We require a crystal, from 10 films with (100) faces, whose ionisation energy is 4.990 eV (tolerance 0.100 eV). Each candidate is calculated in turn with VASP at the HSEsol level. Structural relaxation was carried out separately, with PBEsol, prior to these calculations.

The band gap of each candidate is known from earlier calculations and is listed below.

<table>
<tr><th>candidate</th><th>crystal structure</th><th>film</th><th>band gap (eV)</th></tr>
<tr><td>ZnHg2Te2Se(100)</td><td>Imm2</td><td>6.6 Å</td><td>1.474</td></tr>
<tr><td>Al2O3(100)</td><td>C2/m</td><td>11.5 Å</td><td>6.144</td></tr>
<tr><td>GaInP2(100)</td><td>Pmn2_1</td><td>4.0 Å</td><td>2.677</td></tr>
<tr><td>SnPb2S3(100)</td><td>Immm</td><td>8.3 Å</td><td>1.498</td></tr>
<tr><td>In4SbPN2(100)</td><td>–</td><td>8 Å, Sb at the surface</td><td>1.677</td></tr>
<tr><td>GaInS2(100)</td><td>Pmn2_1</td><td>5.7 Å</td><td>1.339</td></tr>
<tr><td>NaZnP(100)</td><td>P4/nmm</td><td>8.0 Å</td><td>1.380</td></tr>
<tr><td>SiO2(100)</td><td>rutile</td><td>8.4 Å</td><td>6.610</td></tr>
<tr><td>AlPS4(100)</td><td>I-4</td><td>5.5 Å</td><td>4.032</td></tr>
<tr><td>ZrO2(100)</td><td>–</td><td>7 Å, O at the surface</td><td>4.984</td></tr>
</table>

Among films with (100) faces, a larger band gap has generally gone with a higher ionisation energy in earlier results, and the search is steered accordingly.

First candidate: Al2O3(100), giving an ionisation energy of 8.275 eV. The value exceeds the target. We therefore moved to GaInP2(100), whose band gap is smaller at 2.677 eV, and obtained 6.181 eV. Being too high, this points towards a smaller band gap. The candidate NaZnP(100), with a band gap of 1.380 eV, gives 4.055 eV. The last two results, joined by a straight line, point to a band gap of about 1.950 eV. In4SbPN2(100), with 1.677 eV, is the closest remaining candidate and gives 5.628 eV. Since the value is too high, the search moves to a smaller band gap and takes ZnHg2Te2Se(100) (1.474 eV), which yields 5.549 eV. Search closed after five runs. On the results to date and the rule used to guide the search, the required crystal should have a band gap between 1.380 eV and 1.474 eV. None of the candidates not yet tried falls within that range. The nearest result was that of ZnHg2Te2Se(100), at 5.549 eV.